A target maximum atomic spin moment among crystals that contain copper

We search 11 crystals that contain copper for a maximum atomic spin moment of 2.8 μB, within 0.1 μB, running PBE in GPAW 26.7.0 for one candidate at a time.

Earlier calculations give the following values of volume per atom for the candidates:

```
candidate   structure  volume per atom (Å³)
Co5CuAg6         P3m1                14.625
Mn2InCuTe4      I-42m                30.665
Mn2ZnIn8Cu       P422                20.936
FeCoCuPb        F-43m                14.761
Co10NiCu         P3m1                11.037
CoCuPt2          Pmmm                13.735
Zn4FeCu        P6/mmm                13.566
TiCu           P4/mmm                14.370
Mn5CuSe6          R-3                18.616
FeCu2H6         Fm-3m                 6.389
NiCu2Pt          Cmmm                12.826
```

We choose candidates with one rule in mind: in earlier results for crystals that contain copper, those with a larger volume per atom mostly had a larger maximum atomic spin moment. Candidate one: Co10NiCu. Result: 1.8 μB. That's too low, so next is a crystal with a larger volume per atom: FeCoCuPb, at 14.761 Å³. It gives 2.8 μB. At 2.8 μB, the result for FeCoCuPb meets the target of 2.8 μB. In total we needed two runs.